### Searching films with (11-20) faces for a given ionisation energy

Among 12 films with (11-20) faces, we seek an ionisation energy of 4.00 eV, allowing a deviation of 0.09 eV. Calculations with revPBE in SIESTA 5.4.2 proceed one candidate at a time. All structures enter these calculations after a prior relaxation with PBE. For each candidate, the band gap is already known from previous calculations. The table collects these values.

```
candidate         crystal structure   film  band gap (eV)
Li2WGeO6(11-20)                 R-3  7.6 Å          1.923
Al3GaPN3(11-20)                P3m1  5.0 Å          1.250
Al4SbAsP2(11-20)                R3m  8.1 Å          0.954
B2PN(11-20)                     R3m  8.7 Å          0.309
Al2Ga3P5(11-20)                 R3m  3.9 Å          2.119
LiAlO2(11-20)                  R-3m  4.2 Å          2.571
LiTaO3(11-20)                   R3c  5.2 Å          3.904
CaAl2SiPb(11-20)               P3m1  4.3 Å          0.748
BaCd2BiSb(11-20)               P3m1  4.9 Å          1.264
ScAlMgO4(11-20)                 R3m  4.9 Å          3.571
Sc2SeC(11-20)                  R-3m  3.5 Å          1.574
YScInN3(11-20)                 P3m1  8.4 Å          0.840
```

For films with (11-20) faces, previous results indicate that band gap and ionisation energy mostly rise together, so that a larger band gap points to a higher ionisation energy. This serves as a guide in the search.

For BaCd2BiSb(11-20), our first candidate, the calculation yields 3.78 eV. Since the result falls short of the target, the next candidate has a larger band gap. We take Sc2SeC(11-20) (1.574 eV) and find 3.98 eV. The result meets the target of 4.00 eV, so this crystal is the one sought.